For ZrHfCo4Si4 (Cmmm), which share of Si replaced by Ge gives a lattice parameter c of 5.283 Å within 0.006 Å? Calculations with PBE in VASP 6.6.1 decide. Given: calculations can be carried out at 0, 25, 50, 75 and 100 % and at no intermediate or further setting.

Run 1 (75 %): 5.377 Å. Since the value is too high and one run cannot show the direction, the next run is at 50 %. It gives 5.343 Å.

Estimate (straight line, last two runs): 6 %. Available setting closest to it: 0 %, with 5.281 Å. That meets the target of 5.283 Å within the tolerance, so no further run is needed.